## Matching a wanted mean nearest-neighbour distance within crystals of space group P3m1

There are 11 candidates, all crystals of space group P3m1. The goal is a mean nearest-neighbour distance of 2.5988 Å, with a tolerance of 0.0300 Å. Calculations use PBE+D3(BJ) in VASP, one crystal at a time.

The mean atomic mass of all candidates is already at hand:

```
candidate,mean atomic mass (u)
AgBiNF,87.46
ZrSeS,67.42
NbV2ReS8,53.12
Nb2ReWS8,67.70
Ga2B4AsN5,27.30
NbPtTe2Se2,116.85
Pd2Te2SeS,96.51
Sn3TeSe5,97.62
HfReSeS3,89.98
ReSnTeO8,50.96
TiTaTeS3,75.43
```

Earlier results for crystals of space group P3m1 show a trend. Those with a higher mean atomic mass mostly have a larger mean nearest-neighbour distance. This guides the choice.

The first candidate is NbPtTe2Se2. Its mean nearest-neighbour distance comes out at 2.6352 Å. The result is too high. Next is Pd2Te2SeS, with a lower mean atomic mass (96.51 u). It gives 2.5779 Å. This is the crystal sought. The search ends.